The pressure at which SiGe (P-6m2) has the wanted density

The question is which pressure gives SiGe (P-6m2) a density of 3.938 g/cm³, to within 0.004 g/cm³. I answered it with SCAN calculations in VASP. Runs are only available at 0, 0.5, 1, 1.5 and 2 GPa.

I started at 0 GPa and got 3.918 g/cm³. Since pressure raises the density and the value so far is too low, 0.5 GPa is the next setting to try. It gives 3.940 g/cm³. That is within the tolerance, so the search stops here.